**Which of the crystals of space group P4/nmm that contain oxygen meets the mean nearest-neighbour distance requirement**

The goal is a mean nearest-neighbour distance of 2.4352 Å, within 0.0200 Å, and the candidates are 10 crystals of space group P4/nmm that contain oxygen. Calculations with SevenNet-0+D3(BJ) in SevenNet 0.13.0 are done for one candidate at a time. The known mean atomic mass of all candidates is listed below.

<table>
<tr><th>candidate</th><th>mean atomic mass (u)</th></tr>
<tr><td>BiClO</td><td>86.81</td></tr>
<tr><td>ZrSO</td><td>46.43</td></tr>
<tr><td>LiInO2</td><td>38.44</td></tr>
<tr><td>LaZnPO</td><td>62.82</td></tr>
<tr><td>LaZnSbO</td><td>85.51</td></tr>
<tr><td>Sb2Se2O</td><td>83.49</td></tr>
<tr><td>LaZnNO</td><td>58.57</td></tr>
<tr><td>BaSrZrHfO6</td><td>59.07</td></tr>
<tr><td>BaSrZrSnO6</td><td>53.09</td></tr>
<tr><td>NbPO5</td><td>29.12</td></tr>
</table>

Since earlier results for crystals of space group P4/nmm that contain oxygen mostly pair a higher mean atomic mass with a larger mean nearest-neighbour distance, the mean atomic mass of each candidate serves as a guide to its mean nearest-neighbour distance. Starting with BaSrZrHfO6, the calculated mean nearest-neighbour distance is 2.2428 Å. The result is below the target. We therefore move to a crystal with a higher mean atomic mass, namely LaZnPO (62.82 u), which gives 2.4255 Å. The search ends with LaZnPO, whose value of 2.4255 Å meets the target after two runs.